A volume per atom of 27.89 Å³, within 0.60 Å³, was sought among 14 crystals that contain tantalum by calculating one candidate at a time with PBE in VASP 6.6.1. Known values of mean atomic mass for the candidates are given in the table.

\begin{tabular}{lr}
\hline
candidate & mean atomic mass (u) \\
\hline
TaBiS3 (R-3c) & 97.2 \\
TaRu2 (fluorite) & 127.7 \\
Ta2SiI2O (P4mm) & 110.0 \\
Y2Ta2F (P-6m2) & 111.7 \\
TaMo2C3 (I4mm) & 68.1 \\
Ta3NbAl16 (Cm) & 53.4 \\
TaAgC (P4/mmm) & 100.3 \\
TaSi5 (Cm) & 53.6 \\
TaTl6 (Im-3m) & 201.0 \\
TaW2N4 (P3m1) & 86.4 \\
TaSi3 (Pm-3n) & 66.3 \\
TaSi5B2 (P-3m1) & 42.9 \\
TaSi (rock salt) & 104.5 \\
La2Ta2O (P4/nmm) & 131.1 \\
\hline
\end{tabular}

Among crystals that contain tantalum, a higher mean atomic mass has been found in earlier results to go mostly with a larger volume per atom, and the choice of candidates was guided accordingly. The calculation for TaRu2, taken first, gave 17.85 Å³. As the value fell short of the target, TaTl6, whose mean atomic mass is higher at 201.0 u, was calculated next and gave 42.17 Å³. The target having been exceeded, La2Ta2O was chosen for its lower mean atomic mass of 131.1 u. Its calculation gave 25.71 Å³. The search was concluded without a match. On the basis of the results obtained and the rule by which the search was guided, the sought crystal would be expected to have a mean atomic mass between 131.1 u and 201.0 u, but none of the remaining untried candidates falls in that range. The closest value found was that of La2Ta2O, at 25.71 Å³.